Setting the mean nearest-neighbour distance of Mg2Pb (antifluorite) by way of the biaxial strain in the (001) plane

The target for Mg2Pb (antifluorite) is a mean nearest-neighbour distance of 2.981 Å, within 0.002 Å. The setting to find is the biaxial strain in the (001) plane, and PET-OMat-S calculations in UPET 0.3.1 are used for it. The choice is limited to -1.5, -0.75, 0, +0.75 and +1.5 %. Settings in between can't be run.

Run one is at −1.5 % and yields 2.972 Å.

So far the result is too low. We know that stretching a crystal usually moves its atoms apart. That points to −0.75 %, which gives 2.982 Å. Good enough. The search is finished.